The aim is to find the biaxial strain in the (001) plane at which Al3Ga3Ni2Pt2 (Pm) has a density of 8.549 g/cm³, within 0.020 g/cm³. Method: SevenNet-l3i5 in SevenNet. Runs are possible only at the following settings: -1.5, 0, +1.5 and +3 %.

The first run, at 0 %, gives 8.668 g/cm³.

The current value is too high. It is known that stretching a crystal usually lowers its density. This points to +1.5 %, and the run there gives 8.560 g/cm³. That result is close enough to 8.549 g/cm³. The search stops after two runs.